An effective electron mass of 0.329 mₑ, within 0.080 mₑ, is wanted from one of 17 crystals of space group I-42m. Calculations with LDA in GPAW 26.7.0 test the candidates one after another. The geometries come from an earlier relaxation with PBEsol. The band gap of every candidate is known from earlier calculations. The table lists them.

```
candidate   band gap (eV)
Rb2KVO8             1.023
NaTi2BiO6           2.146
NaAlCd2Te4          1.027
ZrHf3O8             4.323
AlCd2AgTe4          0.726
B4AsP3              1.200
Be2GaCuS4           2.211
AlCd2CuTe4          0.686
Li3NbO8             2.354
HfCu2HgS4           0.644
Al4Sb2AsP           0.594
Cs3NbO8             2.827
ZrHf2SnO8           3.601
B4Sb2AsP            0.694
Hf3SnO8             3.603
LiAlCd2Te4          1.427
Na3NbO8             2.701
```

For crystals of space group I-42m, earlier results show that a larger band gap mostly goes with a larger effective electron mass. This guides the choice.

1. The first candidate is AlCd2CuTe4. Its effective electron mass comes out as 0.067 mₑ.
2. This lies below the target. We move to a larger band gap and pick NaAlCd2Te4 (1.027 eV). It gives 0.112 mₑ.
3. Assuming a straight line through the last two results, the target lies at a band gap of about 2.671 eV. We pick Na3NbO8, whose band gap of 2.701 eV is closest, and get 2.072 mₑ.
4. With a straight line through the last two results, we expect the target near a band gap of 1.212 eV. We take B4AsP3 (1.200 eV) and get 0.335 mₑ.

So this crystal is the one. The search took four runs.